Which of 11 crystals that contain germanium has a maximum zone-centre phonon frequency without LO shift of 263 cm⁻¹, within 20 cm⁻¹? The maximum zone-centre phonon frequency without LO shift is calculated for one candidate at a time with PET-MAD-S 1.6 in UPET 0.3.1.

The candidates and their volumes per atom, as found in earlier calculations, are these:

| candidate | volume per atom (Å³) |
|---|---|
| CdGeN2 (R3m) | 13.57 |
| SiGe9 (I-4m2) | 22.63 |
| Mg2GeSnN4 (Pc) | 12.85 |
| ZrHfSiGe (Pmn2_1) | 17.85 |
| Si4GeC5 (P3m1) | 10.67 |
| Si2GeSb4 (P2_1/m) | 32.80 |
| GePbC14 (Imm2) | 7.98 |
| Nb3GeSnC3 (Pm) | 16.94 |
| Pd2Pt2Si3Ge (Pm) | 15.28 |
| In2GeTe2S2 (Imm2) | 26.21 |
| Al3GeB5 (Amm2) | 9.95 |

Within crystals that contain germanium, earlier results link a larger volume per atom to a lower maximum zone-centre phonon frequency without LO shift in most cases. This points the search to the next candidate.

The calculation for Mg2GeSnN4, the first candidate, gives 726 cm⁻¹. To lower the result, we choose SiGe9, whose volume per atom of 22.63 Å³ is larger. The calculation gives 383 cm⁻¹. Based on a straight line through the last two values, the target lies at a volume per atom of approximately 26.05 Å³. The closest candidate not yet calculated is In2GeTe2S2, at 26.21 Å³, and its result is 276 cm⁻¹. Its value matches the target of 263 cm⁻¹ within the tolerance, so this is the crystal the search looked for.